Matching a wanted shear modulus among crystals that contain tungsten

Can one of 11 crystals that contain tungsten reach a shear modulus of 99.43 GPa? A match within 4.00 GPa counts. We test candidates one after another with PET-OMAD-S, run in UPET 0.3.1.

Earlier calculations give the volume per atom of each candidate. The table lists them.

| candidate | structure | volume per atom (Å³) |
|---|---|---|
| LiW2O6 | Fm-3m | 12.5 |
| NbW2CN2 | P3m1 | 10.4 |
| W3MoSi8 | P2/m | 13.3 |
| LiW6Se8 | R-3 | 19.9 |
| W3MoSi5Ge3 | P4mm | 13.9 |
| WSiAs | P4/nmm | 15.1 |
| ZrWGe | Ima2 | 17.0 |
| ReWO6 | Cmmm | 14.8 |
| TaWSi2Ge2 | Cm | 14.6 |
| VW3 | Fm-3m | 15.0 |
| Al3Ga3WO12 | R3 | 9.5 |

The choice follows a trend seen in earlier results for crystals that contain tungsten. In these crystals, the shear modulus mostly falls as the volume per atom rises. A larger volume per atom usually means a lower shear modulus.

First up is TaWSi2Ge2, with a shear modulus of 130.04 GPa. The result is above the target. We turn to a crystal with a larger volume per atom: ZrWGe, at 17.0 Å³. Its result is 85.76 GPa. A straight line through the last two results puts the target at a volume per atom of about 16.3 Å³. Of the crystals left, WSiAs comes closest, at 15.1 Å³. It gives 75.25 GPa. The rule of thumb fails for WSiAs. Its result lies further off. Clearly the volume per atom is not the only factor, so the search goes on. To bring the value up, we need a smaller volume per atom. ReWO6 has 14.8 Å³ and gives 112.38 GPa. To bring the value down, we need a larger volume per atom. VW3 has 15.0 Å³ and gives 99.55 GPa. That is close enough to 99.43 GPa. The search among the crystals ends here.